We are looking for a crystal among 11 crystals that contain copper whose volume per atom is 10.03 Å³ to within 0.30 Å³. The volume per atom is calculated for one candidate after another, using PBE in Quantum ESPRESSO. The table below gives the known mean atomic mass of each candidate.

```
candidate,mean atomic mass (u)
Cu2ReMoO6 (R-3),50.5
CuW2 (fluorite),143.7
Ni2CuO4 (spinel),35.0
ZnCu2O3 (Pmmn),40.1
CuBr (wurtzite),71.7
Cu2Pt (C2/m),107.4
GaNi2Cu2Ag3 (Pmmm),79.7
MnCuSe2 (R-3m),69.1
AlCu3 (Fm-3m),54.4
Cu7SiGe (P3m1),60.6
Cu5W (P6_322),83.6
```

Our choice was guided by earlier results for crystals that contain copper, which show that those with a higher mean atomic mass mostly also have a larger volume per atom.

The calculation for Cu2Pt, the first candidate, gives 13.23 Å³.

Since we are above the target, we look for a lower mean atomic mass. For Cu5W it is 83.6 u, and the result is 12.68 Å³.

That is too high. The next candidate should have a lower mean atomic mass, so we choose Cu7SiGe, with 60.6 u, and obtain 12.46 Å³.

We need to bring the value down, so the next crystal should have a lower mean atomic mass. We pick ZnCu2O3 (40.1 u) and get 10.78 Å³.

That lies above the target, so we move to Ni2CuO4, which has a lower mean atomic mass of 35.0 u. The calculation gives 9.85 Å³.

This is the crystal we were looking for, so the search ends here after five runs.